**Control of the electron affinity of Ag3PS4 (Pmn2_1) by thickness of a film with (100) faces**

PBE+D3(BJ) calculations with GPAW 26.7.0 locate the thickness of a film with (100) faces giving Ag3PS4 (Pmn2_1) an electron affinity of 4.0 eV (tolerance 0.1 eV). The underlying crystal structures were obtained by relaxation with r2SCAN. The accessible settings are restricted to 3.8, 7.5, 11.3 and 15.1 Å.

We begin at 7.5 Å and obtain 3.7 eV. The result lies below the target. To find the direction, we calculate at 11.3 Å and obtain 3.8 eV.

The step went the right way but not far enough, so 15.1 Å follows. It gives 4.0 eV. This is within tolerance, and the search ends.